The question is which of 12 crystals that contain silicon has a mean nearest-neighbour distance of 1.696 Å, within 0.040 Å. To answer it, the mean nearest-neighbour distance is calculated with AM05 in VASP, one candidate after the other.

For every candidate, the mean atomic mass is known in advance and given below.

```
candidate    structure  mean atomic mass (u)
TaWMo2Si8        I-4m2                  65.1
HfSiO4        I4_1/amd                  45.1
ZrHfTi2Si4          Pm                  59.7
MgSiAs2          I-42d                  50.6
HfMoSi           P-62m                 100.8
W3Si5Ge             Cm                  85.0
Pt2Si         P6_3/mmc                 139.4
Nb3Co3Si2Ge        P-6                  64.9
TaSiGe            I4mm                  93.9
Ga2SiGeO7           Cm                  32.0
Ta2SiGe           Immm                 115.7
Ti3Pd3Si2Ge      P-62m                  65.7
```

Earlier results indicate that, for crystals that contain silicon, the mean nearest-neighbour distance is mostly larger where the mean atomic mass is higher. The choice of candidates follows this pattern. The search begins with Ta2SiGe. Its mean nearest-neighbour distance is 2.582 Å. To bring the value down, the search moves to a lower mean atomic mass. With 32.0 u, Ga2SiGeO7 is chosen, and it gives 1.719 Å. This crystal meets the target within the tolerance, which ends the search after two runs.